For Ti3NiSi4 (Pm), the aim is a lattice parameter b of 3.820 Å, within 0.008 Å, and the quantity to be varied is the share of Si replaced by Ge. The calculations were carried out at the LDA level in CP2K. Calculations are, however, available only at 0, 6.25, 12.5 and 25 %, so the answer must be drawn from these settings alone.

We begin at 12.5 %, which gives 3.889 Å. To learn how the value responds, a second calculation is carried out at 25 %, the first having come out too high. It yields 3.945 Å. Since the previous step led away from the target, the setting is taken to 0 % on the other side, where the result is 3.784 Å. A straight line through the last two runs reaches the target at about 5.6 %. The nearest available setting is 6.25 %, which gives 3.820 Å. The target of 3.820 Å is thereby met to within the tolerance, and the search stops here.